We search 11 crystals that contain silicon for a maximum zone-centre phonon frequency without LO shift of 351 cm⁻¹, within 20 cm⁻¹, calculating one candidate at a time with PET-OMat-S in UPET 0.3.1. The candidates and their mean nearest-neighbour distances, as found in earlier calculations, are these:

\begin{tabular}{lr}
\hline
candidate & mean nearest-neighbour distance (Å) \\
\hline
Si3Sn2C5 (P3m1) & 1.9619 \\
NiIrSi4 (P4/mmm) & 2.3850 \\
Ta3SiGe5 (C2) & 2.6466 \\
Cr6SiSnB (P-6) & 2.2957 \\
Mg8SiGe2Sn (I4/mmm) & 2.7879 \\
Si11Sn (R3) & 2.3816 \\
TiSi4GeN8 (I-4) & 1.7729 \\
VPd2PtSi4 (Pm) & 2.4674 \\
Pt2SiGe (P4mm) & 2.4873 \\
Zr2TaSiC2 (P3m1) & 2.3503 \\
ZrHf2NbSi4 (Pmm2) & 2.6778 \\
\hline
\end{tabular}

Earlier results for crystals that contain silicon show that those with a larger mean nearest-neighbour distance mostly have a lower maximum zone-centre phonon frequency without LO shift. This guides the choice among the candidates.

1. The first candidate is Zr2TaSiC2, with a maximum zone-centre phonon frequency without LO shift of 624 cm⁻¹.
2. The last value is too high. A larger mean nearest-neighbour distance points to ZrHf2NbSi4, at 2.6778 Å, which gives 361 cm⁻¹.

Its value matches the target of 351 cm⁻¹ within the tolerance, so this is the crystal the search looked for.